For LiH (rock salt), the lattice parameter a is to reach 4.62 Å, within 0.04 Å. The share of Li replaced by Na needed for this is found with r2SCAN+D4 calculations in the unnamed code. The calculations cover only the settings 0, 25, 50, 75 and 100 %.

At 25 %, the first run gives 4.26 Å. The value is too low. The direction is not yet known. A second run at 0 % gives 3.99 Å. A linear estimate from the last two runs puts the target near 58 %. The closest available setting is 50 %, which gives 4.46 Å. A straight line through the last two runs reaches the target at about 67 %. The nearest setting available is 75 %. It gives 4.63 Å. The result is close enough to the target. The search took four runs.